The question was at which biaxial strain in the (100) plane the volume per atom of Th3Si2 (P4/mbm) would reach 24.855 Å³, within 0.060 Å³. Calculations with PBEsol in the unnamed code were used to answer it. No settings other than -2, -1, 0, +1 and +2 % could be used for the runs.

A first run was made at −2 %. It gave 24.092 Å³.
The value obtained so far was too low. Since stretching a crystal usually gives it more volume, the next run used −1 %, which gave 24.398 Å³.
The change had been in the right direction but too small. A run further on, at +1 %, gave 25.027 Å³.
A straight line through the last two runs reached the target at about +0.5 %. The nearest available setting was 0 %, which gave 24.710 Å³.
Neither of the neighbouring settings 0 % and +1 % gave a result within the tolerance, although the target of 24.855 Å³ lay between them. Of the two, 0 % was closer, with 24.710 Å³. By a straight line between the results, the target corresponded to about +0.5 %.

The entries in the table below follow the sequence in which the calculations were performed.

\begin{tabular}{lr}
\hline
strain (\%) & volume per atom (Å³) \\
\hline
-2 & 24.092 \\
-1 & 24.398 \\
1 & 25.027 \\
0 & 24.710 \\
\hline
\end{tabular}